### Choosing the shear strain between [0001] and [11-20] that gives BaPb3 (R-3m) its target mean nearest-neighbour distance

The mean nearest-neighbour distance of BaPb3 (R-3m) is to be brought to 3.376 Å, within 0.001 Å, by choosing the shear strain between [0001] and [11-20]. Each run is a PET-MAD-S 1.6 calculation in UPET. Only 0, +0.75, +1.5 and +2.25 % may be used as settings for the runs.

Starting at +0.75 %, the calculation gives 3.380 Å. The result is too high. To find the direction a second run is needed: at +2.25 % it gives 3.372 Å. A straight line through the last two runs reaches the target at about +1.50 %. The nearest available setting is +1.5 %, which gives 3.376 Å. The result agrees with the target of 3.376 Å within the tolerance, so no further runs are needed.